Exercise: search 11 crystals of space group P6_3/mmc for a minimum direct gap of 0.777 eV. The tolerance is 0.070 eV. We calculate one candidate at a time with r2SCAN+rVV10 in the unnamed plane-wave code.

Each candidate's mean atomic mass is given below. These values are known before the search begins.

```
candidate  mean atomic mass (u)
WSe2                     113.93
WO2                       71.95
LuAuO2                   100.98
WS2                       82.65
InTe                     121.21
InS                       73.44
ZnMoN2                    47.34
WTe2                     146.35
MgCN2                     16.08
AlS                       29.52
MoSe2                     84.63
```

Earlier results give us a guide for crystals of space group P6_3/mmc. In them, the mean atomic mass and the minimum direct gap mostly move in opposite directions. So a higher mean atomic mass points to a smaller minimum direct gap.

The search begins with WS2, which gives 1.898 eV. This is too high. So we choose a crystal with a higher mean atomic mass: InTe, with 121.21 u. It gives 0.815 eV. The tolerance is met. We have found the crystal after two runs.